### Finding the pressure that gives MgH2 (rutile) the minimum direct gap we want

We want the pressure at which the minimum direct gap of MgH2 (rutile) reaches 4.73 eV, within 0.02 eV, and we find it with PBE calculations in ABINIT 10.8.3. Here the calculations cover 0, 4, 8 and 16 GPa and no other settings.

We begin with 0 GPa, which gives 4.53 eV. Starting at an end of the range, we get a value that is too low. That leaves one direction to search in. 8 GPa comes next and gives 4.89 eV. A straight line through our last two results says about 4.4 GPa. We pick 4 GPa, the setting nearest to it, and get 4.74 eV. That is within the tolerance, so we stop here after three runs.